Which strain along [11-20] under uniaxial stress brings the product of resistivity and mean free path of YB2 (P6/mmm) to 11.49 ×10⁻¹⁶ Ω m², within 0.02 ×10⁻¹⁶ Ω m²? Calculations with PBEsol, done in the unnamed plane-wave code, settle this. The choice of setting is limited to -1, 0, +1 and +2 %.

Start at 0 %. The run gives 11.19 ×10⁻¹⁶ Ω m². Too low. With one run, the way to go is unclear. The second run, at +2 %, gives 11.62 ×10⁻¹⁶ Ω m². From the last two runs, a straight line puts the target at about +1.4 %. At +1 %, the closest setting, the run gives 11.48 ×10⁻¹⁶ Ω m². This is within the tolerance. The search ends.